### Finding a crystal with a given formation energy among crystals that contain oxygen

Which of 11 crystals that contain oxygen has a formation energy of −1.878 eV/atom, within 0.080 eV/atom? We calculated the formation energy one candidate at a time with revPBE+D3(BJ) in SIESTA 5.4.2. We already had the mean atomic mass of each candidate, listed here.

```
candidate,structure,mean atomic mass (u)
RbIO3,R3m,52.1
Al2O3,R-3c,20.4
RbClO3,R3m,33.8
AlIn3O6,R3,46.7
ZnCu2O4,I4_1/amd,36.6
Cs2IBrO6,Cm,56.9
AlInO3,R3c,38.0
In2O3,R-3c,55.5
Ga2O3,C2/m,37.5
ZnAu2O4,I4_1/amd,74.8
Al3InO6,R3,29.2
```

The choice is guided by earlier results for crystals that contain oxygen, in which a higher mean atomic mass mostly came with a higher formation energy.

Starting with Al3InO6, we obtain −2.604 eV/atom. The value is below the target, and the next candidate therefore has a higher mean atomic mass. For AlInO3, with 38.0 u, the result is −2.269 eV/atom. Joining the last two results by a straight line suggests a mean atomic mass of roughly 48.3 u. The closest remaining candidate is AlIn3O6, at 46.7 u, which yields −1.891 eV/atom. With this the target of −1.878 eV/atom is met within the tolerance, and this crystal is the answer.